**Tuning the minimum direct gap of In2O3 (C2/m) by biaxial strain in the (100) plane**

Question: at which biaxial strain in the (100) plane does the minimum direct gap of In2O3 (C2/m) reach 1.52 eV, within 0.01 eV? Calculations with r2SCAN+D4 in VASP 6.6.1 are used to answer it. Prior to the calculations, each structure was relaxed with r2SCAN. Runs are available only at -2, -1, 0, +1 and +2 %.

The first run, at 0 %, gives 1.57 eV. Since the value is too high and the direction is not yet known, a second run was made at +2 %. It gives 1.52 eV. This lies within tolerance of the target of 1.52 eV, and the search ends after two runs.